The biaxial strain in the (001) plane at which BaNi3O4 (Cmmm) reaches a given maximum atomic spin moment

Search for the biaxial strain in the (001) plane that brings the maximum atomic spin moment of BaNi3O4 (Cmmm) to 0.48 μB, within 0.02 μB. The values are calculated with PBEsol in the unnamed code. Only the following settings are available: -4.5, -3, -1.5 and 0 %.

The search begins at 0 %, with a result of 0.73 μB. A value that is too high at an end setting leaves one direction open. The search takes that direction. -3 % gives 0.48 μB. That meets the tolerance, and the search stops after two runs.